### Searching crystals of space group P1 for a target volume per atom

Search over 12 crystals of space group P1. Target volume per atom: 20.8 Å³ within 0.7 Å³. Each candidate is a separate PET-MAD-S 1.6+D3(BJ) calculation in UPET. Already available for all candidates: the mean atomic mass.

| candidate | mean atomic mass (u) |
|---|---|
| Al2Ga3InN6 | 38 |
| SiO2 | 20 |
| Al2Cu2TeSeS2 | 56 |
| Ga6In6Sb9As2P | 99 |
| GaIn2Se3 | 89 |
| Al2Ga8Sb6As3P | 80 |
| ZrHfBr7Cl | 86 |
| ScGaIn2N4 | 50 |
| ZrHfBr3Cl5 | 69 |
| Zr2Br3Cl5 | 60 |
| Al4GaInN6 | 31 |
| AlGa3In2As3P3 | 65 |

The search relies on earlier results for crystals of space group P1. In these, the volume per atom is mostly larger where the mean atomic mass is higher.

The first candidate is AlGa3In2As3P3. Its volume per atom comes out as 22.9 Å³.

That is too high. Next comes a crystal with a lower mean atomic mass: Zr2Br3Cl5, at 60 u. It gives 29.4 Å³.

Zr2Br3Cl5 went the wrong way. So the mean atomic mass alone does not decide the result. The search continues. Since the result is too high, I moved to Al4GaInN6, whose mean atomic mass is lower at 31 u, and this gives 11.2 Å³.

Linear estimate: mean atomic mass about 46 u. Closest left: ScGaIn2N4, at 50 u. Value: 14.1 Å³.

The value is too low, so the search moves to a higher mean atomic mass. Al2Cu2TeSeS2 has 56 u, and its result is 20.8 Å³.

This is the crystal that was looked for. The search ends here.